# Which of the crystals that contain gallium has the wanted effective electron mass

This search covers 10 crystals that contain gallium. The target is an effective electron mass of 0.20 mₑ, within 0.01 mₑ, and each candidate gets its own LAK run in VASP 6.6.1.

For each candidate, the band gap is known from earlier calculations:

```
candidate   structure  band gap (eV)
Al2Ga3InN6       P31m            2.8
GaIn3N4          R-3m            0.9
AlGaInN3         P3m1            1.4
Ga3As2P         I-4m2            1.5
GaInP2          P-4m2            1.6
GaIn4BN6           P3            0.8
YScGaN3          Imm2            1.6
AlGaCdSe4         I-4            2.4
Sc2GaN3         P-3m1            1.4
AlGa3Sb4           Cm            0.4
```

We use a trend from earlier results for crystals that contain gallium: where the band gap is larger, the effective electron mass is mostly larger.

We start with AlGaInN3, which gives 0.18 mₑ. This is too low, so we pick a crystal with a larger band gap: Ga3As2P, at 1.5 eV. It gives 0.08 mₑ. For Ga3As2P, the value moved away from the target. The band gap does not explain everything, so we keep searching. Since the result is too low, the next candidate has a larger band gap: AlGaCdSe4, at 2.4 eV, giving 0.20 mₑ. This crystal fits, and the search is done after three runs.